Which of these 10 crystals of space group C222 that contain oxygen comes to a lattice parameter a of 5.4284 Å within 0.0300 Å? Candidates are taken one at a time, with SevenNet-0 calculations in SevenNet.

For guidance, the known mean atomic mass of each candidate:

| candidate | mean atomic mass (u) |
|---|---|
| GeC2O6 | 21 |
| Ti3NbO8 | 30 |
| Ti3TaO8 | 38 |
| ZrTi3O8 | 30 |
| ZrHfNb2O8 | 49 |
| ZrSi2O6 | 27 |
| Ti3VO8 | 27 |
| ZrGe2O6 | 37 |
| ZrTiV2O8 | 31 |
| MgZn2O3 | 34 |

As a guide: in earlier results for crystals of space group C222 that contain oxygen, a higher mean atomic mass usually came with a larger lattice parameter a.

The calculation for ZrSi2O6, the first candidate, gives 5.2100 Å.

As the result is below the target, the next candidate should have a higher mean atomic mass. ZrTiV2O8, at 31 u, comes out at 5.4328 Å.

This crystal is the one sought, and the search ends.